The target was a band gap of 2.792 eV, within 0.100 eV. The candidates were 12 crystals of space group I-42d. I calculated one at a time, with AM05 in Quantum ESPRESSO 7.5. The structures were relaxed first, with PBEsol. These calculations used them as they were.

The table lists the mean atomic mass of each candidate. These values were known beforehand.

| candidate | mean atomic mass (u) |
|---|---|
| AlAgSe2 | 73 |
| GaAuS2 | 83 |
| AgGaS2 | 60 |
| SnS2 | 61 |
| ZrS2 | 52 |
| MgSiN2 | 20 |
| In2SbAs | 107 |
| InCuSe2 | 84 |
| AlAgTe2 | 98 |
| Zn2SiO4 | 32 |
| WS2 | 83 |
| MgSiP2 | 29 |

Earlier results help here. For crystals of space group I-42d, those with a higher mean atomic mass mostly show a smaller band gap. So the mean atomic mass guides the search.

The first run was for InCuSe2. It gave a band gap of 0.000 eV. The value was too low, so the next candidate needed a lower mean atomic mass. MgSiN2 has 20 u. Its result was 3.375 eV. Drawing a straight line through the last two points gives a mean atomic mass of roughly 31 u. Zn2SiO4, at 32 u, is the nearest one left. It gave 2.772 eV. This one fits, so I stopped here.